For HgS (P3_221), the biaxial strain in the (0001) plane is to be found at which the mean nearest-neighbour distance equals 2.421 Å within 0.001 Å. Runs are made with PBE+D3(BJ) in VASP 6.6.1. Only the settings -3, -2, -1 and 0 % can be used for runs.

Starting at -1 %, the calculation yields 2.413 Å. Too low a value is obtained, and with one run alone the direction cannot be judged. A second run at -3 % gives 2.421 Å. The target of 2.421 Å is thus reached within the tolerance, and the search ends here.